For SiGe3 (R3m), the biaxial strain in the (0001) plane is varied until the density comes to 4.75 g/cm³ within 0.01 g/cm³, with each run calculated by PBEsol in VASP. The available settings are -2.25, -1.5, -0.75 and 0 %, and runs at settings in between are not possible.

A first run at 0 % comes out at 4.64 g/cm³. At present the value is too low. Physics tells us that stretching a crystal usually lowers its density, so -1.5 % comes next. Its result is 4.76 g/cm³.

With this result inside the tolerance, no further runs are needed. For exactly 4.75 g/cm³, the interpolated setting is about -1.375 %.